This section asks what pressure brings the basal-plane product of resistivity and mean free path of MnAu2 (I4/mmm) to 10.88 ×10⁻¹⁶ Ω m². A tolerance of 0.07 ×10⁻¹⁶ Ω m² applies, and the calculations use PBE in VASP. Runs can be carried out at 0, 5, 10 and 15 GPa, and at no other setting.

Starting at 5 GPa, the calculation returns 11.04 ×10⁻¹⁶ Ω m². Since the value is too high and one run gives no trend, a further run follows at 15 GPa. It gives 10.57 ×10⁻¹⁶ Ω m². Fitting a straight line through the last two runs suggests about 8.4 GPa. At 10 GPa, the nearest available setting, the value is 10.69 ×10⁻¹⁶ Ω m². The search ends without a setting inside the tolerance. The target of 10.88 ×10⁻¹⁶ Ω m² falls between the results for the adjacent settings 5 GPa and 10 GPa. The better of these is 5 GPa, which gives 11.04 ×10⁻¹⁶ Ω m². Interpolating linearly between them gives roughly 7.3 GPa.

Table 1 gathers the runs described in this section. Each row corresponds to one run, in the order performed.

```json
[
  {"pressure (GPa)": 5, "basal-plane product of resistivity and mean free path (×10⁻¹⁶ Ω m²)": 11.04},
  {"pressure (GPa)": 15, "basal-plane product of resistivity and mean free path (×10⁻¹⁶ Ω m²)": 10.57},
  {"pressure (GPa)": 10, "basal-plane product of resistivity and mean free path (×10⁻¹⁶ Ω m²)": 10.69}
]
```